# Finding the thickness of a film with (110) faces that gives MgS (rock salt) the wanted mean nearest-neighbour distance

Question: which thickness of a film with (110) faces brings the mean nearest-neighbour distance of MgS (rock salt) to 2.537 Å, within 0.002 Å? We use MACE-MPA-0 calculations in MACE 0.3.16 to find out. You can run the calculation at 3.7, 9.2, 14.6 and 20.1 Å, but at no other setting.

The search starts at 14.6 Å, with a result of 2.540 Å.
The result is above the target. To find the direction, we run at 9.2 Å. This gives 2.536 Å.
The result at 9.2 Å is 2.536 Å. This is close enough to 2.537 Å, so we stop here.